Out of 12 crystals that contain potassium, which one comes to a transverse speed of sound of 1.70 km/s, within 0.05 km/s? We check the candidates one after another with PBEsol in the unnamed plane-wave code.

Earlier calculations already give the mean nearest-neighbour distance of each candidate, as listed below.

<table>
<tr><th>candidate</th><th>structure</th><th>mean nearest-neighbour distance (Å)</th></tr>
<tr><td>K4Br3Cl</td><td>Im-3m</td><td>3.37</td></tr>
<tr><td>K4CdAs2</td><td>R-3m</td><td>2.97</td></tr>
<tr><td>CsRbK2Nb4O12</td><td>I4/mmm</td><td>2.18</td></tr>
<tr><td>KInS2</td><td>I4/mcm</td><td>2.70</td></tr>
<tr><td>KPdF3</td><td>cubic perovskite</td><td>2.29</td></tr>
<tr><td>K2Na3F5</td><td>I4/mmm</td><td>2.32</td></tr>
<tr><td>Rb2KTa3O9</td><td>P3m1</td><td>2.13</td></tr>
<tr><td>K2BiSbTe4</td><td>C2/m</td><td>3.18</td></tr>
<tr><td>K2AlInTe4</td><td>I-42m</td><td>2.90</td></tr>
<tr><td>KAgO</td><td>I4/mmm</td><td>2.24</td></tr>
<tr><td>K2GeSnSb2</td><td>P3m1</td><td>3.04</td></tr>
<tr><td>RbK5F6</td><td>C2/m</td><td>2.64</td></tr>
</table>

Previous results give us a rule of thumb for crystals that contain potassium. When their mean nearest-neighbour distance is larger, their transverse speed of sound is mostly lower, and this guides the choice. KAgO goes first, and its transverse speed of sound comes out at 1.84 km/s. The result is above the target, so we turn to a crystal with a larger mean nearest-neighbour distance, namely KPdF3 (2.29 Å), which gives 2.13 km/s. With KPdF3, the value moved away from the target rather than toward it. The mean nearest-neighbour distance is a guide, not the whole answer, so we carry on. Being too high, the value points to a larger mean nearest-neighbour distance. Accordingly, RbK5F6 (2.64 Å) is calculated next, giving 2.47 km/s. So RbK5F6 went the wrong way. The rule of thumb does not always hold, and the mean nearest-neighbour distance is only part of the picture. To bring the value down, the next candidate needs a larger mean nearest-neighbour distance. That is K2GeSnSb2, with 3.04 Å, which gives 1.88 km/s. Drawing a straight line through the last two points suggests a mean nearest-neighbour distance of roughly 3.16 Å. The nearest remaining candidate is K2BiSbTe4 (3.18 Å), which gives 1.72 km/s. That settles it: this crystal is the one we were after.